We want the share of La replaced by Y that brings the density of LaAlO3 (cubic perovskite) to 5.67 g/cm³, give or take 0.06 g/cm³. Calculations with SevenNet-0, run in SevenNet, are used to find it. Only 0, 33.3, 66.7 and 100 % are on offer as run settings.

A first calculation at 33.3 % comes out at 6.06 g/cm³. As the value is too high and a single run gives no direction, the next run is at 66.7 %. It comes out at 5.68 g/cm³. This meets the target of 5.67 g/cm³ to within the tolerance, and the search ends.